Which of 14 crystals of space group P6_3/mmc has a maximum atomic spin moment of 2.252 μB, within 0.100 μB? We calculate the maximum atomic spin moment for one candidate at a time, with PBEsol in the unnamed code.

Earlier calculations give the density of states near the Fermi level of each candidate. The table lists them.

```
candidate	DOS within 0.2 eV of the Fermi level (states/eV per atom)
MnPtGe	0.592
MnCoGe	0.796
Co3Mo	0.834
AlNi3	0.979
BaVS3	0.721
Co	0.894
MnRuGe	0.565
MgTi2	1.767
Fe2Pb	0.956
Ni3Pd	1.923
MnNiSi	0.602
Nb2VC	0.899
MnNiSn	0.695
CrP	0.832
```

Among crystals of space group P6_3/mmc, a higher density of states near the Fermi level mostly goes with a smaller maximum atomic spin moment, as earlier results show. This guides our next pick.

Co goes first. It gives 1.659 μB. Below the target. Next comes BaVS3, with a lower density of states near the Fermi level of 0.721 states/eV per atom. It gives 0.627 μB. BaVS3 breaks the rule of thumb. Its result moves away from the target. The density of states near the Fermi level alone does not decide. We continue. We need a higher value, so we move to a lower density of states near the Fermi level. MnPtGe has 0.592 states/eV per atom and gives 3.427 μB. The linear estimate gives a density of states near the Fermi level of about 0.646 states/eV per atom. Of the crystals left, MnNiSi lies nearest, at 0.602 states/eV per atom. We get 2.278 μB. So this crystal is the one we want. The search ends.